A crystal with a minimum direct gap of 3.9 eV (tolerance 0.1 eV) is sought among 13 crystals of space group Pm. Each candidate is calculated in turn, using LDA in GPAW 26.7.0. The calculations used structures previously relaxed with PBEsol.

Already available for all candidates is the mean atomic mass:

\begin{tabular}{lr}
\hline
candidate & mean atomic mass (u) \\
\hline
Mg2ZnCdS4 & 44.3 \\
GaIn2BN4 & 45.8 \\
BaSrTi2O6 & 41.7 \\
SiGeSn2O8 & 38.8 \\
Al8As5P3 & 42.7 \\
Ge5SnN8 & 42.4 \\
BaPbC2S2N2Cl2 & 53.2 \\
Al7GaN8 & 23.2 \\
AlGa5N6 & 38.3 \\
Al3GaO6 & 24.7 \\
AlGa5P6 & 46.8 \\
Si2GeN4 & 26.4 \\
Al3InO6 & 29.2 \\
\hline
\end{tabular}

Earlier results for crystals of space group Pm show that those with a higher mean atomic mass mostly have a smaller minimum direct gap. This trend, which holds for crystals of space group Pm, was used to guide the choice. First run, SiGeSn2O8: minimum direct gap 1.4 eV. Below target, hence a candidate with a lower mean atomic mass: Al3GaO6 (mean atomic mass 24.7 u) gives 2.8 eV. To raise the value, Al7GaN8 is calculated (mean atomic mass 23.2 u, lower): 3.9 eV. With this result the search ends, since this crystal is the one being looked for.